# Searching crystals of space group C2 for a target effective electron mass

The aim is to find, among 14 crystals of space group C2, one with an effective electron mass of 0.28 mₑ, to within 0.02 mₑ. Candidates are calculated one after another with GLLB-SC, using GPAW. These values rest on structures relaxed earlier with r2SCAN. The band gap of each candidate is known from earlier calculations:

```
candidate      band gap (eV)
Si2GeO6                 8.21
MgZnCd2Hg2Te6           1.00
Hf3Si3N8                3.65
Sn2TeS3                 2.81
Ge3Sn3N8                1.69
Hf3Ge3N8                3.53
SiGeO4                  7.67
Si8Ge3Sn                0.81
SiGe3O8                 6.90
Zr3Si3N8                3.35
Cd4Bi6ICl               0.56
GeC3O8                  7.10
Zr3Ge3N8                3.41
Sn4TeSeS6               2.88
```

For crystals of space group C2, earlier results suggest that band gap and effective electron mass rise together: a larger band gap usually means a larger effective electron mass. This is how the candidates are chosen. First calculated: Si2GeO6, giving 0.58 mₑ. Above the target. Next is Hf3Si3N8, with a band gap of 3.65 eV, which is smaller. The calculation gives 0.73 mₑ. Contrary to the rule of thumb, Hf3Si3N8 lands further from the target. The band gap is clearly not all that counts. We continue. Since the value lies above the target, we take Cd4Bi6ICl, whose band gap is smaller at 0.56 eV. Its result is 0.26 mₑ. The result is within the tolerance. This is the crystal we were searching for.